This section searches 10 crystals that contain yttrium for one with a mean nearest-neighbour distance of 1.991 Å, within 0.030 Å, calculating one candidate at a time with LDA in VASP. Already available for all candidates is the mean atomic mass, listed here.

| candidate | structure | mean atomic mass (u) |
|---|---|---|
| YInF6 | P4/mmm | 40 |
| Y2ScAlO6 | P-6m2 | 35 |
| YGaN2 | I4_1/amd | 47 |
| Y2ScGaN4 | R-3m | 44 |
| YSc7N8 | Cmmm | 32 |
| YFeAsO | P4/nmm | 59 |
| Y2CdSe4 | spinel | 87 |
| YScPt2Bi2 | P-4m2 | 157 |
| YScCu2 | P4/mmm | 65 |
| YAl3N4 | I4/mmm | 28 |

Since earlier results for crystals that contain yttrium show a larger mean nearest-neighbour distance mostly where the mean atomic mass is higher, the candidates are chosen with this in mind.

The first candidate is YScPt2Bi2, with a mean nearest-neighbour distance of 2.804 Å. With the value above the target, YScCu2 is tried next for its lower mean atomic mass of 65 u. The result is 2.842 Å. Contrary to the rule of thumb, the result for YScCu2 is further from the target. The mean atomic mass alone does not settle the matter, and the search proceeds. Since the result is too high, the next candidate has a lower mean atomic mass. YAl3N4, with 28 u, gives 2.012 Å. After three runs, YAl3N4 gives 2.012 Å, which meets the target.